## Screening crystals that contain sodium for a target minimum direct gap

To find a minimum direct gap of 1.92 eV, within 0.30 eV, among 11 crystals that contain sodium, we calculate the minimum direct gap of single candidates in turn, with G0W0@PBE in VASP 6.6.1. The crystal structures used here had been relaxed beforehand with PBEsol. Each candidate's mean atomic mass is already available. The table below collects these values.

```
candidate         mean atomic mass (u)
CsNaH2O2 (Pm)                     31.7
NaNb2AgO6 (R3)                    41.3
NaInS2 (R-3m)                     50.5
NaPF6 (Fm-3m)                     21.0
Na3Cl2F (I4/mmm)                  26.5
NaSbS2 (R-3m)                     52.2
NaAsF6 (R-3)                      26.5
NaLi2H3 (P-3m1)                    6.6
KNa2AgO2 (I4mm)                   37.5
KNaMgF4 (I4mm)                    23.2
Na2MgF4 (I4/mmm)                  20.9
```

We let earlier results for crystals that contain sodium guide the choice. In those, a higher mean atomic mass mostly came with a smaller minimum direct gap. Our first candidate, KNa2AgO2, has a minimum direct gap of 4.04 eV. The result is above the target. We therefore try NaInS2, with a higher mean atomic mass of 50.5 u, and obtain 3.16 eV. This is too high, so we turn to a crystal with a higher mean atomic mass: NaSbS2, whose mean atomic mass is 52.2 u. It gives 1.80 eV. That is close enough to the target of 1.92 eV, so this crystal is our answer.